The aim is to find, among 14 crystals of space group I4/mmm, one with an elastic constant C11 of 130.47 GPa, within 20.00 GPa. Candidates are calculated one after the other with PET-OMat-S in UPET.

The table lists the volume per atom of every candidate, taken from earlier calculations.

```
candidate   volume per atom (Å³)
CsZr2P2                     31.2
TiNb2N3                     10.6
Pd3Ru2Si10                  15.8
Co2NiCu                     11.1
Ga2In3                      24.5
TaAl2Ag                     16.8
Co3Pd2Pt2                   13.6
BaCu2Se2                    21.9
Be12Co                       8.0
AgSn3                       25.3
ThAl8Pd4                    16.7
TiH2                         7.2
Ti2CrN3                      9.3
WGe2                        15.4
```

Earlier results for crystals of space group I4/mmm show that those with a larger volume per atom mostly have a lower elastic constant C11. This guides the choice of candidates.

For Co3Pd2Pt2, the first candidate, the elastic constant C11 is 333.91 GPa.

The result exceeds the target. Next comes Ga2In3, whose volume per atom is larger at 24.5 Å³. Result: 47.23 GPa.

A straight line through the last two results puts the target at a volume per atom of about 21.3 Å³. Of the remaining candidates, BaCu2Se2 comes nearest (21.9 Å³) and gives 102.49 GPa.

Below target, so the next candidate is TaAl2Ag, with a smaller volume per atom of 16.8 Å³. It gives 201.00 GPa.

The search ended without a match. From the results so far and the search rule, the wanted crystal should have a volume per atom between 16.8 Å³ and 21.9 Å³. No untried candidate lies in that range. Closest result: BaCu2Se2, with 102.49 GPa.